The search covers 11 crystals that contain sulfur. The goal is an entropy at 298 K within 0.70 J/(K·mol of atoms) of 19.55 J/(K·mol of atoms), computed with PET-OMAD-S in UPET 0.3.1 for one candidate after another.

Earlier calculations give the mean nearest-neighbour distance of each candidate:

| candidate | structure | mean nearest-neighbour distance (Å) |
|---|---|---|
| Cd4SeS3 | Cm | 2.54 |
| RuS2 | Pa-3 | 2.24 |
| Zn4TeS3 | P-43m | 2.38 |
| ZnCd2S3 | P3m1 | 2.42 |
| Zn2TeS | R3m | 2.40 |
| OsS2 | Pnnm | 2.32 |
| SrS | rock salt | 2.98 |
| K4SeS | P4/mmm | 3.22 |
| TiS | NiAs type | 2.45 |
| ZnHgS2 | P-4m2 | 2.38 |
| BaSr3S4 | Pm-3m | 3.04 |

Earlier results for crystals that contain sulfur show that those with a larger mean nearest-neighbour distance mostly have a higher entropy at 298 K. This guides the choice. For Zn2TeS, the first candidate, the calculated entropy at 298 K is 35.73 J/(K·mol of atoms). The result lies above the target. A crystal with a smaller mean nearest-neighbour distance comes next, OsS2 (2.32 Å), and gives 21.53 J/(K·mol of atoms). The value is too high. Moving to a smaller mean nearest-neighbour distance, we take RuS2, whose mean nearest-neighbour distance is 2.24 Å, and obtain 19.34 J/(K·mol of atoms). This is the crystal the search was looking for. It took three runs.